### Finding a crystal with a chosen ionisation energy among films that contain phosphorus

The search looks among 12 films that contain phosphorus for one with an ionisation energy of 6.14 eV, to within 0.04 eV. Candidates are calculated one after the other with SCAN in VASP. The crystal structures had been relaxed with r2SCAN before these calculations. The following values of band gap come from earlier calculations on the candidates.

```
candidate         crystal structure    film  band gap (eV)
AlP(110)                zinc blende  17.4 Å            1.5
Al5AsP4(100)                   Imm2   7.8 Å            1.7
AlIn2AsP2(010)                   Cm  10.3 Å            1.4
AlIn2As2P(010)                 Imm2  12.5 Å            1.3
In2AsP(11-20)                   R3m   6.3 Å            0.8
MgGeP2(110)                   I-42d   8.2 Å            1.2
AlGa2As2P(010)                   Cm   7.9 Å            1.4
Al4GaAsP4(11-20)                R3m   3.9 Å            2.5
Al5As3P2(100)                 I-4m2   7.9 Å            1.5
In3SbAsP(010)                    Cm   8.9 Å            1.1
Ba2PCl(11-20)                  R-3m   9.2 Å            1.5
B3P2N(100)                     Imm2   6.0 Å            1.2
```

In earlier results for films that contain phosphorus, band gap and ionisation energy have mostly risen together, a larger band gap going with a higher ionisation energy. This helps decide which candidate to try. The first candidate is In2AsP(11-20), with an ionisation energy of 5.26 eV. Since the value is too low, the search turns to a larger band gap, choosing MgGeP2(110) (1.2 eV). It gives 5.60 eV. A linear estimate places the target at a band gap of about 1.8 eV. The nearest candidate still available is Al5AsP4(100), with 1.7 eV, and its result is 5.96 eV. Too low, so Al4GaAsP4(11-20) is tried next, with a larger band gap of 2.5 eV. Its result is 6.16 eV. Since the value is within the tolerance, this crystal is the answer, and no further crystals need to be checked.